At which biaxial strain in the (100) plane does the mean nearest-neighbour distance of TiTaO4 (Cmmm) reach 2.004 Å, within 0.001 Å? MACE-MPA-0 calculations in MACE answer this. Runs can be done only at -1.5, -0.75, 0, +0.75 and +1.5 %.

A first calculation at 0 % yields 2.015 Å. So far the result is too high, and stretching a crystal usually moves its atoms apart. The search therefore moves to -1.5 % and obtains 1.991 Å. A straight line through the last two runs reaches the target near -0.69 %. The nearest available setting is -0.75 %, which gives 2.004 Å. That meets the target 2.004 Å within the tolerance. Search complete after three runs.